The question addressed here is which of 10 crystals that contain lead has a maximum zone-centre phonon frequency without LO shift of 799.5 cm⁻¹, within 20.0 cm⁻¹. The maximum zone-centre phonon frequency without LO shift is calculated with SevenNet-0 in SevenNet, one candidate at a time.

The following table lists the volume per atom of the candidates, taken from earlier calculations.

\begin{tabular}{lrr}
\hline
candidate & structure & volume per atom (Å³) \\
\hline
BaSrPb2O6 & P4/mmm & 16.161 \\
TaAlPb2O6 & Fm-3m & 12.414 \\
LaTaPb2O6 & P4/mmm & 16.335 \\
Sr3HfPb2O9 & Cmmm & 15.266 \\
Ba2WPbO6 & I4/m & 16.801 \\
BaZrSnPbO6 & P4mm & 14.837 \\
HfSnPb2O6 & P4mm & 14.385 \\
Zr2Pb3Se7 & I4/mmm & 28.868 \\
Sc4ZnPb & P-6m2 & 22.611 \\
CsKPbH6O6 & R3 & 12.587 \\
\hline
\end{tabular}

Earlier results for crystals that contain lead show that those with a larger volume per atom mostly have a lower maximum zone-centre phonon frequency without LO shift. This guides the choice of candidates.

A first calculation for CsKPbH6O6 yields 3389.2 cm⁻¹. The result lies above the target. Moving to a larger volume per atom, the next candidate is Sc4ZnPb, at 22.611 Å³, and it gives 200.2 cm⁻¹. With the value too low, Ba2WPbO6 is chosen next for its smaller volume per atom of 16.801 Å³. Its result is 757.2 cm⁻¹. A straight line through the last two results puts the target at a volume per atom of about 16.360 Å³. Of those left, LaTaPb2O6 comes nearest (16.335 Å³), and it gives 787.7 cm⁻¹. This crystal is the one looked for, and no further candidates need to be examined.